Calculations with UPET, using PET-OMat-S, are performed candidate by candidate in order to find which of 14 crystals of three elements has a maximum zone-centre phonon frequency without LO shift of 176.51 cm⁻¹, within 20.00 cm⁻¹.

For each candidate the volume per atom has been computed before, and the results are set out here.

```
candidate     structure  volume per atom (Å³)
SrLiP             P-62m                22.535
CoAuSi4            R-3m                15.278
TaVC2            P4/mmm                10.296
TaIrSi     half-Heusler                17.572
Ba2PbP2          Cmc2_1                33.088
AlCuSe2           I-42d                22.165
Si6SnC               Cm                18.766
Li6SeC            P-6m2                13.376
Zr4Sb5P3             Pm                22.000
GdB3C3              R3m                 9.969
RbGeI3           P2_1/m                46.133
Mg3ZnTe4          Pm-3m                26.146
Al3NiCu3             Cm                12.716
Mg3Te2Se           C222                28.122
```

Among crystals of three elements, a larger volume per atom has generally gone together with a lower maximum zone-centre phonon frequency without LO shift in earlier results. The search makes use of this.

For Al3NiCu3, the first crystal calculated, the maximum zone-centre phonon frequency without LO shift is 370.70 cm⁻¹. The value lies above the target, and Zr4Sb5P3, whose volume per atom of 22.000 Å³ is larger, is tried next. The result is 328.39 cm⁻¹. This is too high, so a crystal with a larger volume per atom is taken next: Mg3ZnTe4, whose volume per atom is 26.146 Å³. It gives 174.90 cm⁻¹. The target of 176.51 cm⁻¹ is matched to within the tolerance, and the search among the crystals stops here.